Which biaxial strain in the (0001) plane gives Si (R-3) a strain normal to the plane of 0.77 %, within 0.08 %? Runs with SCC-DFTB in DFTB+ settle it. Runs are possible only at the following settings: -1, -0.5, +0.5 and +1 %.

The first run, at +0.5 %, gives −0.38 %.

The value so far is too low. Since a crystal that is stretched in a plane usually gets thinner across it, the next setting is −1 %. It gives 0.81 %.

This meets the target of 0.77 % within the tolerance, and the search ends after two runs.